Using PET-OMAD-S in UPET, we search for the biaxial strain in the (001) plane at which the density of CoPdSbAs (Pmm2) equals 9.07 g/cm³, give or take 0.02 g/cm³. Calculations are available only at -2.4, -1.2, 0, +1.2 and +2.4 %, so the answer has to be one of these settings.

At 0 %, the starting point, the result is 8.97 g/cm³.

At present the result is too low. We know that stretching a crystal usually lowers its density, and this points towards -1.2 %. That setting gives 9.06 g/cm³.

This is within the tolerance, so the search ends here.